Calculations with PBEsol in GPAW are used to answer one question: at which biaxial strain in the (0001) plane does AlBAs2 (R3m) reach a basal-plane lattice thermal conductivity at 300 K of 64 W/(m K), within 1 W/(m K)? Only a fixed set of settings can be run: -1, 0, +1 and +2 %.

At +1 %, the starting point, the value comes out as 57 W/(m K). That is too low. One run does not show which way to go, so a second run follows at +2 %. It gives 52 W/(m K). Following the straight line through the last two runs leads to about -0.4 %. So the next run is at 0 %, which yields 60 W/(m K). A linear estimate from the last two runs puts the target at about -1.0 %. The closest setting we can use is -1 %, and it gives 64 W/(m K). We are now within the tolerance, and the search is complete.